# A worked example: setting the density of Cd3Te2Se (Imm2) through the pressure

We wish to determine the pressure that brings the density of Cd3Te2Se (Imm2) to 6.27 g/cm³, to within 0.04 g/cm³. The calculations are made in GPAW with PBEsol. It should be kept in mind that runs are possible at 0, 2, 4 and 8 GPa and at no other settings.

To begin with, we try 0 GPa, and the result is 5.84 g/cm³.

Our result is too low, and we use what is known to decide the next step. As pressure raises the density, the appropriate setting is 4 GPa. With it we obtain 6.29 g/cm³.

Since this value is close enough to the target of 6.27 g/cm³, the search is complete. It took two runs.

An interpolation between the runs suggests that the value of exactly 6.27 g/cm³ corresponds to roughly 3.82 GPa.